**Screening crystals that contain boron for a given maximum atomic spin moment**

One candidate at a time, PBE calculations in VASP give the maximum atomic spin moment of 13 crystals that contain boron, until one reaches 1.87 μB within 0.07 μB. The candidates and their mean nearest-neighbour distances, as found in earlier calculations, are these:

```
candidate  structure  mean nearest-neighbour distance (Å)
FeCoB             Cm                                 2.11
Gd3AlB         Pm-3m                                 2.73
FePd3B2         Fmm2                                 2.29
Fe3OsB4           Pm                                 1.98
Fe3CoB4         Imm2                                 1.96
MnCoNi2B4         Pm                                 1.96
CoNi2PtB2       Fmm2                                 2.17
FeCoB2        P2_1/m                                 1.96
FeCoB2         I-4m2                                 1.96
RuBC           P-6m2                                 1.92
Co4B3           C2/c                                 1.96
FeWB            Fmmm                                 2.29
FeB             Cmcm                                 1.97
```

Earlier results for crystals that contain boron show that those with a larger mean nearest-neighbour distance mostly have a larger maximum atomic spin moment. This guides the choice among the candidates.

We begin with FeB. Its maximum atomic spin moment comes out as 1.45 μB.

The last value is too low. A larger mean nearest-neighbour distance points to Fe3OsB4, at 1.98 Å, which gives 1.66 μB.

This is too low, so a crystal with a larger mean nearest-neighbour distance is next: FeCoB, with 2.11 Å. It gives 2.11 μB.

No crystal meeting the condition was found in three runs. Taken together with the guiding rule, the results narrow the wanted mean nearest-neighbour distance to the interval between 1.98 Å and 2.11 Å. The untried candidates all lie outside it, so the search ends. The closest value obtained was 1.66 μB, for Fe3OsB4.